To find which of 12 crystals of space group Pm reaches a formation energy of −1.70 eV/atom (within 0.07 eV/atom), candidates were run one by one with rVV10 in VASP. Listed below is the mean atomic mass of each candidate, known in advance.

```
candidate,mean atomic mass (u)
Hg3SnTe2Se2,141.70
HfTiO6,40.29
Pb4S3O,117.62
Ga2TeSe,86.50
Ge3PbSe4,92.62
Y2Bi2Te3S3,107.48
Ge4TeSeS2,70.15
HfTiSe6,87.52
Ni3PtSi3Ge,66.01
WMo3Se12,88.71
Mo3TeO12,37.96
W4Te7Se,142.29
```

For crystals of space group Pm, earlier results link a higher mean atomic mass to a higher formation energy in most cases. The choice of candidates follows that trend.

First up is WMo3Se12, at −0.07 eV/atom. Next, Mo3TeO12, picked for its lower mean atomic mass of 37.96 u because the last value was too high. It returns −1.73 eV/atom. Target of −1.70 eV/atom met. This crystal is the one the search was after.